This study seeks the pressure that brings the volume per atom of La2MgBiO6 (R-3) to 13.47 Å³, within 0.06 Å³, by means of revPBE+D3(BJ) calculations with CP2K 2026.2. Calculations could be carried out only at 0, 4, 8 and 12 GPa.

We begin at 0 GPa, which gives 14.43 Å³. The current value is too high. As pressure lowers the volume per atom, the appropriate next setting is 4 GPa, for which the calculation returned 13.91 Å³. A straight line through the last two runs reaches the target at approximately 7.4 GPa. The nearest available setting, 8 GPa, gives 13.50 Å³. This falls within the tolerance, and the search is accordingly concluded.